Question: which of 14 crystals of three elements has a mean nearest-neighbour distance of 1.968 Å, within 0.040 Å? The mean nearest-neighbour distance is calculated with MACE-MPA-0 in MACE 0.3.16, one candidate at a time.

Each candidate's mean atomic mass, known in advance, is given below.

| candidate | structure | mean atomic mass (u) |
|---|---|---|
| MgSeO | R3 | 40 |
| Hf2SN2 | Immm | 83 |
| MnGa2Mo | P2_1/m | 73 |
| HfTiB4 | P6/mmm | 45 |
| MnCrS2 | Imm2 | 43 |
| In2CuAg | Pmm2 | 100 |
| Y2Si3O9 | P6_3/mcm | 29 |
| Sr3SnO | Pm-3m | 80 |
| Y3InN4 | Pmmm | 55 |
| Y4Bi3Sb | Pm-3m | 138 |
| SiGe2Sn | P6_3mc | 73 |
| Al2CdBi2 | Cmmm | 117 |
| WMoO5 | I4mm | 51 |
| Sc7AlN8 | C2/m | 28 |

Earlier results for crystals of three elements show that those with a higher mean atomic mass mostly have a larger mean nearest-neighbour distance. This guides the choice.

In2CuAg is calculated first and gives 2.833 Å.

The value exceeds the target, so the choice moves to a lower mean atomic mass. Y2Si3O9 (29 u) gives 1.735 Å.

The value falls short of the target, so the choice moves to a higher mean atomic mass. HfTiB4 (45 u) gives 2.009 Å.

Drawing a straight line through the last two results gives a mean atomic mass of about 43 u. The closest remaining crystal is MnCrS2, at 43 u, with 2.492 Å.

Against the rule of thumb, the result for MnCrS2 lies further from the target. Mean atomic mass alone does not decide the outcome, and the search goes on. To lower the result, the next crystal has a lower mean atomic mass: MgSeO, 40 u, giving 1.972 Å.

With this result the target 1.968 Å is met, and this crystal is the answer.